# Target mean nearest-neighbour distance for HfTiN2 (Pmmn), varying the biaxial strain in the (001) plane

The question is at which biaxial strain in the (001) plane the mean nearest-neighbour distance of HfTiN2 (Pmmn) comes to 2.20 Å, within 0.01 Å. It is settled by PET-OMat-S calculations run in UPET. Possible settings: -1.5, 0, +1.5 and +3 % only.

Starting at +1.5 %: 2.18 Å. Stretching a crystal usually moves its atoms apart. With the current value too low, that points to +3 %, which gives 2.20 Å. The search ends with this run, as the result lies within the tolerance.